**Screening of crystals of three elements for a target minimum direct gap**

Among 14 crystals of three elements, a crystal with a minimum direct gap of 0.908 eV within 0.070 eV is sought. The minimum direct gap is calculated for one candidate at a time, with r2SCAN+D3(BJ) in VASP.

The table below lists the volume per atom of each candidate, taken from earlier calculations.

\begin{tabular}{lrr}
\hline
candidate & structure & volume per atom (Å³) \\
\hline
GaInTe3 & Cmc2\_1 & 32.19 \\
MoSeS & C2/m & 19.24 \\
AlB2N3 & R32 & 10.52 \\
ZrHf4Se10 & P-3m1 & 25.17 \\
Mo2TeS3 & P3m1 & 19.49 \\
ZrSn3S8 & C2/m & 23.04 \\
InSbSe3 & R3m & 26.24 \\
GaIn3Te4 & P3m1 & 34.45 \\
Bi5Sb3Se12 & Pm & 28.09 \\
ZnHgSe2 & P-3m1 & 25.70 \\
BPS4 & I222 & 21.55 \\
WMoSe4 & Cm & 20.51 \\
ZrSnS4 & P-3m1 & 22.80 \\
SiPbO3 & cubic perovskite & 10.01 \\
\hline
\end{tabular}

Earlier results for crystals of three elements show that those with a larger volume per atom mostly have a smaller minimum direct gap. For crystals of three elements, this is used to guide the choice.

Calculation of the first candidate, ZrHf4Se10, yields 1.410 eV.

As the last value lies above the target, Bi5Sb3Se12, with a larger volume per atom of 28.09 Å³, follows. It yields 1.181 eV.

The last two results, joined by a straight line, point to a volume per atom of about 31.57 Å³. The candidate GaInTe3, with 32.19 Å³, lies closest and gives 0.913 eV.

This result is close enough to 0.908 eV, and the crystal is taken as the one sought. In total, three runs were made.